**Selection of a crystal with a given band gap from a set of crystals that contain germanium**

Among 8 crystals that contain germanium, the one with a band gap of 4.656 eV, within 0.200 eV, is sought. The band gap is calculated for one candidate at a time with G0W0@r2SCAN in VASP. The structures used here were obtained from a previous relaxation with r2SCAN. Known values of the mean atomic mass are collected for every candidate in the table below.

```
candidate	structure	mean atomic mass (u)
Ge3Se4O2	P1	62.9
ZnGeAs2	I-42d	72.0
ZnGeO3	R-3	37.2
TiGe3O8	P-4m2	32.8
GeC	wurtzite	42.3
Ba2ZrGeO6	Fm-3m	53.5
Ti3GeO8	P-4m2	28.7
Ga2GeSe	I-42d	72.8
```

Earlier results for crystals that contain germanium show that those with a higher mean atomic mass mostly have a smaller band gap. This was used to guide the choice of candidates.

Starting with TiGe3O8, a value of 6.965 eV is obtained. With the result above the target, GeC is selected next for its higher mean atomic mass of 42.3 u. This yields 3.320 eV. Assuming a linear relation between the last two points, the target corresponds to a mean atomic mass of roughly 38.8 u. Among the candidates left, ZnGeO3 is closest at 37.2 u, and it yields 4.730 eV. This is within the tolerance of the target, 4.656 eV, and this crystal is therefore identified as the one sought. The search ended after three runs.